Goal: find which of 14 crystals of space group P6_3mc comes to a mean nearest-neighbour distance of 2.716 Å, within 0.030 Å. I ran PET-OMat-S in UPET 0.3.1, one candidate after another.

For each candidate the mean atomic mass is already known and given here.

```
candidate  mean atomic mass (u)
La4MgS6O                  65.69
Cd4TeSe3                 101.77
NbAlC2                    35.98
MoN                       54.98
GePbC2                    75.96
ZnPbS2                    84.17
ZnTe                      96.49
CuCSN                     30.41
LaAuSn                   151.53
AlGa2N3                   34.74
SiPb3                    162.42
MgZn2O3                   33.84
ZnHgSe2                  105.98
ZrTiRe4                  147.32
```

The choice follows a trend seen earlier among crystals of space group P6_3mc, where a higher mean atomic mass mostly goes with a larger mean nearest-neighbour distance.

First candidate: MoN, with 2.163 Å.

Since the result is below the target, I picked ZnHgSe2, with a higher mean atomic mass of 105.98 u. Its result is 2.547 Å.

To bring the value up I chose LaAuSn, with a higher mean atomic mass (151.53 u). It gives 2.969 Å.

That is too high, so next is a crystal with a lower mean atomic mass: ZrTiRe4, with 147.32 u. It gives 2.732 Å.

This crystal is the match, and the search is finished after four runs.